The target is a minimum direct gap of 4.559 eV within 0.200 eV. Candidates are 10 crystals of space group R3m that contain fluorine, calculated successively with PBE in VASP.

From earlier calculations, the candidates have the following volumes per atom:

```
candidate	volume per atom (Å³)
CaHfO2F2	12.49
LiCuBrF	18.22
LuAgPF	17.04
CsLaNF	23.07
LuCuPF	15.66
HfPbO2F2	14.17
BaZrO2F2	15.19
BaHfO2F2	14.93
BaCeO2F2	16.93
Mg2AsF	19.01
```

For crystals of space group R3m that contain fluorine, earlier results link a larger volume per atom mostly to a smaller minimum direct gap. This guides the selection. First, BaCeO2F2 is calculated: 1.868 eV. The value is too low. CaHfO2F2, with a smaller volume per atom (12.49 Å³), gives 4.539 eV. This crystal meets the target of 4.559 eV, ending the search after two runs.